Finding the biaxial strain in the (001) plane that gives CoNiSb6 (C2/m) the wanted density

This entry searches for the biaxial strain in the (001) plane at which the density of CoNiSb6 (C2/m) is 7.474 g/cm³, allowing 0.020 g/cm³. PBEsol calculations in SIESTA supply the values. The setup allows runs at -2, -1, 0, +1 and +2 %, with no settings in between or beyond these.

Starting at +2 %, the calculation gives 7.248 g/cm³. So far the result is too low. It is known that stretching a crystal usually lowers its density. That points to 0 % as the next setting, and it gives 7.429 g/cm³. The value changed the right way but not enough, so I go on to -1 %, which gives 7.523 g/cm³. Result: no suitable setting. -1 % and 0 % are adjacent, and the target of 7.474 g/cm³ falls between their values, though neither is within the tolerance. Of the two, 0 % is closer, giving 7.429 g/cm³. Linear interpolation suggests the target would be met at about -0.5 %.